### Searching crystals of space group C2/m for a target net spin moment per atom

The candidates are 12 crystals of space group C2/m, and the target is a net spin moment per atom of 0.174 μB, within 0.020 μB. Calculations with r2SCAN in VASP 6.6.1 treat them one at a time.

For each candidate, the volume per atom is known from earlier calculations and appears in the following table.

| candidate | volume per atom (Å³) |
|---|---|
| Cu2As2O7 | 12.334 |
| HfTi2MoO8 | 11.171 |
| Ba2LaRuO6 | 15.678 |
| MnH4Cl2O2 | 12.851 |
| In3WMo2O12 | 12.113 |
| Ca2LuRuO6 | 12.681 |
| LiCrO2 | 8.708 |
| Ni4Pd | 11.540 |
| HfTi2VO8 | 10.752 |
| MgVO2 | 9.561 |
| CrAgO2 | 11.931 |
| MnH4Br2O2 | 14.699 |

For crystals of space group C2/m, earlier results link a larger volume per atom with a larger net spin moment per atom in most cases, which indicates where to look next.

First, MnH4Br2O2 is calculated, giving a net spin moment per atom of 0.556 μB.

This is too high, so a crystal with a smaller volume per atom is next: Ni4Pd, with 11.540 Å³. It gives 0.666 μB.

The result for Ni4Pd moved away from the target, against the rule of thumb, so the volume per atom is not all that matters. The search continues. A value that is too high calls for a smaller volume per atom, so LiCrO2, whose volume per atom is 8.708 Å³, is calculated next, giving 0.000 μB.

From a linear estimate, the target should correspond to a volume per atom of about 9.448 Å³. Next is MgVO2, whose volume per atom of 9.561 Å³ is nearest to that, giving 0.000 μB.

A value that is too low calls for a larger volume per atom, so HfTi2MoO8, whose volume per atom is 11.171 Å³, is calculated next, giving 0.167 μB.

With this result the crystal sought is found, and no further candidates are examined.